At which share of P replaced by As does the band gap of Ca2PI (R-3m) reach 1.44 eV, within 0.01 eV? Calculations with PBEsol in Quantum ESPRESSO 7.5 answer the question. Calculations are available only at 0, 33.3, 66.7 and 100 %.

The calculation at 100 %, the first in the series, gives 1.37 eV.

At the first setting, which lies at the edge of the range, the value was too low. The search continues on the only side left, with 33.3 %, and the result is 1.44 eV. Since the value is now within the tolerance, no further runs are needed. The search took two runs in all.